Our task is to find a crystal. It should have an elastic constant C13 of 106 GPa, within 5 GPa. The candidates are 12 crystals of four elements, and we calculate them one by one with SevenNet-0+D3(BJ) in SevenNet 0.13.0.

Before we start, let us look at what is known. Earlier calculations provide the mean nearest-neighbour distance of each candidate. The table lists them.

```
candidate   structure  mean nearest-neighbour distance (Å)
Mg2GaAgSe4      I-42m                                2.486
ZrHf2SnS8       I-42m                                2.516
Mg2GeSnO6          R3                                1.967
ScTaSi2O8       I-4m2                                1.706
HfSi2SnO8       I-4m2                                1.717
ScAlInN3         P3m1                                2.173
Ga2InBiO6       P-3m1                                2.029
Cs2CdTe2O6       R-3m                                2.141
Zr2TiVS8        P-3m1                                2.478
Cs4TaBiF12      P-3m1                                2.296
Ba3ZrHf2O9      P-3m1                                2.265
YNbSi2O8          I-4                                1.742
```

We can use earlier results for crystals of four elements. In these, a larger mean nearest-neighbour distance usually comes with a lower elastic constant C13. So the mean nearest-neighbour distance helps us choose. First we calculate Ga2InBiO6. The result is 135 GPa. This result is too high. So we pick a crystal with a larger mean nearest-neighbour distance. We choose ScAlInN3, whose mean nearest-neighbour distance is 2.173 Å. It gives 107 GPa. This is the crystal we were looking for. The search stops here.